This section searches 16 films with (010) faces that contain oxygen for an electron affinity of 6.62 eV within 0.20 eV, calculating one candidate at a time with PBEsol in VASP 6.6.1.

The following table lists the candidates together with their band gap, taken from earlier calculations.

| candidate | crystal structure | film | band gap (eV) |
|---|---|---|---|
| ZnCdO2(010) | Pmc2_1 | 12.0 Å | 0.437 |
| TiGeO4(010) | Cmmm | 9.6 Å | 0.739 |
| HfO2(010) | Pca2_1 | 10.0 Å | 3.581 |
| NaHO(010) | P2_1/m | 6.7 Å | 2.682 |
| SiGeO4(010) | Pc | 14.1 Å | 2.924 |
| HfTiO4(010) | Pc | 5.3 Å | 3.804 |
| V2SeO4(010) | – | 12 Å, Se at the surface | 0.781 |
| LaNbO4(010) | C2/c | 5.7 Å | 4.179 |
| Sn2PbO3(010) | P2_1/m | 3.9 Å | 1.600 |
| Cd2SnO4(010) | Pbam | 14.9 Å | 0.537 |
| BaSeO3(010) | P2_1/m | 11.3 Å | 3.450 |
| KClO3(010) | P2_1/m | 5.6 Å | 5.573 |
| AlAsN2O(010) | Cc | 11.6 Å | 2.179 |
| Sn3PbO8(010) | Cmmm | 6.8 Å | 0.667 |
| TaVO5(010) | P2_1/m | 9.3 Å | 1.089 |
| Mg3Cd2O5(010) | Immm | 6.7 Å | 1.656 |

For films with (010) faces that contain oxygen, previous calculations indicate that the electron affinity is mostly smaller where the band gap is larger. The candidates are selected on this basis. The search begins with KClO3(010). Its electron affinity is 1.35 eV. Since the value is too low, the search moves to a smaller band gap and takes Sn3PbO8(010) (0.667 eV), which yields 7.00 eV. A linear estimate from the last two results puts the target near a band gap of 0.997 eV. The closest remaining candidate is TaVO5(010), with 1.089 eV, which yields 5.29 eV. Joining the two most recent results by a straight line indicates a band gap of about 0.761 eV. Among those left, V2SeO4(010) (0.781 eV) lies nearest and gives 5.33 eV. Too low a result calls for a smaller band gap. The candidate TiGeO4(010), at 0.739 eV, gives 6.74 eV. This crystal is therefore the one sought, and the search ends.